## Finding the strain along [001] under uniaxial stress that gives Ca2CdGe (Fmmm) a target mean nearest-neighbour distance

We run UPET 0.3.1 with PET-OMat-S at several values of the strain along [001] under uniaxial stress until the mean nearest-neighbour distance of Ca2CdGe (Fmmm) lies within 0.003 Å of 3.144 Å. The setup permits runs at -1, 0, +1 and +2 %. No intermediate or further settings enter the calculation.

The first run, at -1 %, gives 3.137 Å. The current value is too low. Since stretching a crystal usually moves its atoms apart, the search moves to +1 %, which gives 3.170 Å. The target lies between the results at -1 % and +1 %, so we run next at 0 %, between them. It gives 3.150 Å. Between the adjacent settings -1 % and 0 % the result passes the target of 3.144 Å, but neither value is close enough. The best available is 0 %, which gives 3.150 Å. A linear estimate puts the target at about -0.5 %.